## Matching a wanted longitudinal speed of sound within crystals that contain aluminium

PBEsol calculations in the unnamed plane-wave code, one candidate at a time, are used to find which of 11 crystals that contain aluminium has a longitudinal speed of sound of 8.157 km/s to within 0.200 km/s. The candidates and their mean nearest-neighbour distances, as found in earlier calculations, are as follows.

| candidate | mean nearest-neighbour distance (Å) |
|---|---|
| KNaAlGaTe4 (I222) | 2.84 |
| Al3AsP2 (P-4m2) | 2.39 |
| AlCd2AgSe4 (I-42m) | 2.49 |
| AlGaSbP (P222_1) | 2.46 |
| Al2GaCd3Bi3Te3 (Cm) | 2.72 |
| TiAl6W (Cmmm) | 2.68 |
| LiAlTe2 (I-42d) | 2.65 |
| Mg2AlAuTe4 (I-42m) | 2.68 |
| AlGa2AsP2 (C222_1) | 2.38 |
| Ta2Al5Ru (P4/mmm) | 2.71 |
| NbAlC2 (P-6m2) | 2.18 |

The choice of candidates follows a trend seen earlier for crystals that contain aluminium. Those with a larger mean nearest-neighbour distance mostly have a lower longitudinal speed of sound.

Starting with Ta2Al5Ru: 5.695 km/s. To bring the value up, AlGa2AsP2 is chosen for its smaller mean nearest-neighbour distance (2.38 Å). Result: 5.991 km/s. Too low, so a crystal with a smaller mean nearest-neighbour distance is next: NbAlC2 (mean nearest-neighbour distance 2.18 Å). It gives 8.540 km/s. After three runs, no crystal was found. The search rule and the results point to a mean nearest-neighbour distance from 2.18 Å to 2.38 Å. No remaining candidate lies in that window. Closest so far: NbAlC2, with 8.540 km/s.